## Searching among crystals that contain bismuth for a crystal with a set mean nearest-neighbour distance

Which of 10 crystals that contain bismuth has a mean nearest-neighbour distance of 2.356 Å, within 0.040 Å? I calculate the mean nearest-neighbour distance with LDA in SIESTA 5.4.2, one candidate at a time. The mean atomic mass of all candidates is known beforehand. It is given in the following table.

```
candidate    structure  mean atomic mass (u)
BiSbTe2S          C2/m                   124
AgBiF4          Pmn2_1                    65
Ca2VBiO6          I4/m                    44
NbBiSe4         Pmn2_1                   103
SnBi         rock salt                   164
Ge2BiSb3Se8       C222                    97
TiHgBi2O6         P4mm                    76
ScGe3BiTe6         R3m                   112
Mg2Bi            P-6m2                    86
Bi2SbS3          P-3m1                   106
```

In earlier results for crystals that contain bismuth, the mean nearest-neighbour distance was mostly larger when the mean atomic mass was higher. This guides the search. The search begins with Mg2Bi. Its mean nearest-neighbour distance is 3.083 Å. The result is above the target. Next is Ca2VBiO6, with a lower mean atomic mass of 44 u, which gives 2.012 Å. Linear estimate from the last two runs: a mean atomic mass of about 57 u. Of those left, AgBiF4 (65 u) is nearest and gives 2.335 Å. AgBiF4 meets the target with 2.335 Å, after three runs.